We seek the biaxial strain in the (0001) plane at which the mean nearest-neighbour distance of GaGe2SbTe5 (P3m1) equals 2.925 Å to within 0.002 Å. The calculations use rev-vdW-DF2 as implemented in VASP 6.6.1. Runs are limited to -2.4, -1.6, -0.8 and 0 %, and no intermediate settings are available.

The first run, at 0 %, gives 2.928 Å.

Physically, stretching a crystal usually moves its atoms apart. As the value so far is too high, the next run was made with -0.8 %, which yields 2.920 Å. The target of 2.925 Å falls between the results obtained for -0.8 % and 0 %, two adjacent settings, and both miss it by more than the tolerance. The search therefore ends with 0 % as the closest setting, at 2.928 Å. A straight line through the two results reaches the target near -0.30 %.